### Strain along [001] under uniaxial stress needed for a chosen mean nearest-neighbour distance in Zn7HgTe7Se (Pm)

I want the strain along [001] under uniaxial stress at which the mean nearest-neighbour distance of Zn7HgTe7Se (Pm) reaches 2.606 Å, within 0.001 Å. I calculate it with Stillinger-Weber in LAMMPS. Only -2, -1, 0, +1 and +2 % can be computed, so I stay with those.

Starting point 0 %. Result: 2.610 Å. So far the result is too high. I know that stretching a crystal usually moves its atoms apart. That points to -2 %, and there I got 2.600 Å.

Drawing a straight line through the last two results, I expect the target at about -0.8 %. At -1 %, the nearest setting, the result is 2.606 Å. That is within the tolerance, so I stop here.